Among 14 crystals that contain yttrium, we look for one with a band gap of 2.836 eV ± 0.100 eV. Candidates are calculated one by one with optB88-vdW in SIESTA. The table lists the formation energy of each candidate, taken from earlier calculations.

\begin{tabular}{lrr}
\hline
candidate & structure & formation energy (eV/atom) \\
\hline
YScIr4 & F-43m & -0.84 \\
YGaN2 & R-3m & -1.16 \\
Y2Si2O7 & C2/m & -3.46 \\
YNbO4 & P-4m2 & -3.32 \\
Y2CoAg & P4/mmm & -0.31 \\
Y3Zn2Tl & P-3m1 & -0.38 \\
Y2ZrPbO6 & R32 & -3.14 \\
YVO4 & I4\_1/amd & -3.39 \\
CsRbY2Cd2N4 & P222 & -0.57 \\
YAlO3 & cubic perovskite & -3.60 \\
YTaIBr7 & P1 & -1.66 \\
YInSi2O7 & C2 & -2.90 \\
YS & rock salt & -2.36 \\
YAlN2 & P3m1 & -1.69 \\
\hline
\end{tabular}

In earlier results on crystals that contain yttrium, the band gap was mostly smaller for those with a higher formation energy. This trend guides the choice. The first calculation, for YTaIBr7, gives a band gap of 1.073 eV. This is too low, so the next candidate has a lower formation energy: Y2ZrPbO6, at -3.14 eV/atom. It gives 1.970 eV. The last result is below the target, so YAlO3 follows, whose formation energy of -3.60 eV/atom is lower. It yields 2.861 eV. The result meets the target, so this crystal ends the search.